We search 11 crystals of space group I4/mmm for a mean nearest-neighbour distance of 2.5962 Å. The tolerance is 0.0200 Å. Candidates are calculated one at a time with PET-OMat-S in UPET.

The mean atomic mass is available for all candidates:

| candidate | mean atomic mass (u) |
|---|---|
| Sr2FeO4 | 42 |
| CeCo2Si2 | 63 |
| HfTa2Nb2N5 | 80 |
| BaNi2Ge2 | 80 |
| VRh2Sn | 94 |
| Mg2ZnAs2 | 53 |
| TiPd3 | 92 |
| HoFe2Sn2 | 103 |
| TaGe2 | 109 |
| TiW2 | 139 |
| BaMnBiAs | 119 |

Earlier results for crystals of space group I4/mmm show a trend. Those with a higher mean atomic mass mostly have a larger mean nearest-neighbour distance. We use this to guide the choice. The search begins with HoFe2Sn2, which gives 2.7271 Å. Above the target, so we move to a lower mean atomic mass. TiPd3 (92 u) yields 2.7750 Å. TiPd3 did not behave as the rule of thumb predicts. Its result is further from the target. The mean atomic mass is only part of the picture. We are above the target. We pick a crystal with a lower mean atomic mass. That is BaNi2Ge2, with 80 u, and it gives 2.5884 Å. The target was 2.5962 Å. This crystal meets it, so the search stops here.